**Screening crystals of space group Amm2 that contain carbon by density of states near the Fermi level**

Which of 11 crystals of space group Amm2 that contain carbon reaches a density of states near the Fermi level of 0.346 states/eV per atom, within 0.009 states/eV per atom? We answer by computing candidates in turn with PBEsol in VASP. The geometries come from an earlier relaxation with PBE. For guidance, the known mean atomic mass of each candidate appears below.

```
candidate    mean atomic mass (u)
ZrHf3CN3                    85.09
Y2Re4SiGeC2                104.74
Ta3CN2                      97.15
LiSn2C4                     41.77
LiSi2C4                     15.88
ZrHf3P3C                    91.45
ZrHf3As3C                  107.93
Ta2WCN2                     97.63
LiPb2C4                     67.05
LiBC5                       11.11
LiGe2C4                     28.61
```

The choice of candidates follows a trend in earlier results for crystals of space group Amm2 that contain carbon. There, a higher mean atomic mass mostly comes with a higher density of states near the Fermi level.

Our first candidate, LiPb2C4, yields 0.330 states/eV per atom.

The result is too low. We therefore pick a crystal with a higher mean atomic mass: ZrHf3CN3, at 85.09 u. It gives 0.280 states/eV per atom.

Against the rule of thumb, ZrHf3CN3 increases the distance to the target. The mean atomic mass is thus not all that counts. Since the value is below the target, we try Y2Re4SiGeC2, with a higher mean atomic mass of 104.74 u. This gives 0.498 states/eV per atom.

A straight line through the last two results puts the target at a mean atomic mass of about 91.04 u. Among the remaining candidates, ZrHf3P3C comes nearest, at 91.45 u. It gives 0.342 states/eV per atom.

The search is complete after four runs, as this crystal meets the target within the tolerance.